At which biaxial strain in the (001) plane does SnS (Pnma) have a volume per atom of 25.70 Å³? Tolerance 0.02 Å³. Runs use r2SCAN in VASP 6.6.1. The available settings are -1.6, -0.8, 0, +0.8 and +1.6 %. Nothing in between can be run.

Started at 0 %. Result: 25.58 Å³. The result is too low. From physics, stretching a crystal usually gives it more volume. So the search goes to +1.6 %. It gives 25.84 Å³. A line through the last two points hits the target near +0.74 %. Closest option is +0.8 %. Got 25.70 Å³. This meets the target of 25.70 Å³. Done after three runs.